Matching a target electron affinity within films that contain lead

Task: among 12 films that contain lead, find one with an electron affinity of 3.90 eV, within 0.04 eV. I compute one candidate at a time, using r2SCAN in VASP. I relaxed all crystal structures with PBEsol before these calculations. Known band gaps of the candidates, from earlier calculations:

```json
[
  {"candidate": "ZnPbS2(010)", "crystal structure": "Cm", "film": "3.7 Å", "band gap (eV)": 2.9},
  {"candidate": "SnPbTeSe(11-20)", "crystal structure": "R3m", "film": "8.8 Å", "band gap (eV)": 1.0},
  {"candidate": "CdPbSe2(100)", "crystal structure": "Pmn2_1", "film": "4.0 Å", "band gap (eV)": 1.3},
  {"candidate": "Pb4TeSe3(100)", "crystal structure": "C2/m", "film": "21.4 Å", "band gap (eV)": 0.8},
  {"candidate": "Pb5SeS4(11-20)", "crystal structure": "R-3m", "film": "8.4 Å", "band gap (eV)": 1.5},
  {"candidate": "SnPbTe2(11-20)", "crystal structure": "R-3m", "film": "9.0 Å", "band gap (eV)": 0.8},
  {"candidate": "SnPbSe2(11-20)", "crystal structure": "R-3m", "film": "8.5 Å", "band gap (eV)": 1.0},
  {"candidate": "Pb3TeSeS(110)", "crystal structure": "I4mm", "film": "9.3 Å", "band gap (eV)": 0.9},
  {"candidate": "Pb2TeS(110)", "crystal structure": "P4/mmm", "film": "9.4 Å", "band gap (eV)": 0.4},
  {"candidate": "YbPbTe2(001)", "crystal structure": "–", "film": "12 Å, Pb at the surface", "band gap (eV)": 0.9},
  {"candidate": "Pb3TeSe2(010)", "crystal structure": "P2_1/m", "film": "4.4 Å", "band gap (eV)": 1.7},
  {"candidate": "PbCl2(110)", "crystal structure": "fluorite", "film": "12.2 Å", "band gap (eV)": 3.7}
]
```

Among films that contain lead, a larger band gap has mostly gone with a smaller electron affinity in earlier results. This guides my choice.

Starting with PbCl2(110): 3.09 eV.

That is below the target. Next is Pb3TeSe2(010), with a smaller band gap of 1.7 eV. Result: 3.28 eV.

Below target. The next choice is Pb2TeS(110), with a smaller band gap of 0.4 eV, giving 3.92 eV.

That matches 3.90 eV, so the search ends here.